This memo reports a search for the biaxial strain in the (0001) plane at which MgZnO2 (R-3m) has a minimum direct gap of 2.791 eV, to within 0.030 eV. All runs use PW91 in FLEUR. Prior to the calculations, each structure was relaxed with PBEsol. Only the following settings can be checked: 0, +1.5, +3 and +4.5 %.

The first run, at 0 %, gives 3.024 eV.

Run one was made at the end of the range and returned too high a value. That leaves settings on one side only. +3 % comes next and gives 2.785 eV.

This lies within tolerance of the target of 2.791 eV, and the search ends after two runs.

For reference, interpolation gives about +2.92 % as the setting for exactly 2.791 eV.